Strain along [100] under uniaxial stress needed for a target band gap in CuBiS2 (Pnma)

Task: find the strain along [100] under uniaxial stress at which the band gap of CuBiS2 (Pnma) reaches 0.54 eV, within 0.01 eV. Calculations with PBE in GPAW. Runs are available only at -3, -1.5, 0, +1.5 and +3 %.

Start at +1.5 %. Result: 0.39 eV.

Below target, direction unknown from one point. Second run at +3 % gives 0.35 eV.

Estimate by straight line: −4.1 %. Next run at −3 %: 0.54 eV.

That meets the tolerance. No further runs needed.

Summary of all runs above, oldest first:

```
strain (%)  band gap (eV)
1.5                  0.39
3                    0.35
−3                   0.54
```